At what pressure is the lattice parameter a of Sr2InCu3O7 (Pmmm) equal to 3.617 Å, within 0.003 Å? We answer with PET-MAD-S 1.6 runs in UPET. The search is restricted to 0, 2, 4 and 8 GPa, since no other settings can be run.

We begin at 0 GPa and obtain 3.668 Å. The value is too high. We know that pressure usually shortens the lattice parameters, so 4 GPa is the setting to try, and it yields 3.641 Å. Drawing a straight line through the last two points puts the target near 7.6 GPa. We run the nearest setting, 8 GPa, and get 3.616 Å. The result meets the target 3.617 Å within the tolerance, so no further run is needed.

The complete sequence of runs is given in the table that follows.

| pressure (GPa) | a (Å) |
|---|---|
| 0 | 3.668 |
| 4 | 3.641 |
| 8 | 3.616 |